For Ti (hcp), we search for the share of Ti replaced by Ga that brings the distance to the site's neighbours to 2.879 Å, within 0.002 Å. Each run uses PET-OMat-S in UPET. The available runs use 0, 2.08, 3.12 and 5.56 %, and nothing lies in between.

At 0 %, the first calculation yields 2.905 Å. The search starts at the end of the available range, but the value there is too high. As a result, every remaining candidate lies on one side, and 3.12 % comes next. It yields 2.875 Å. Since the results at 0 % and 3.12 % bracket the target, we try 2.08 %, which lies between them, and obtain 2.880 Å. This lies within the tolerance, so the search stops after three runs.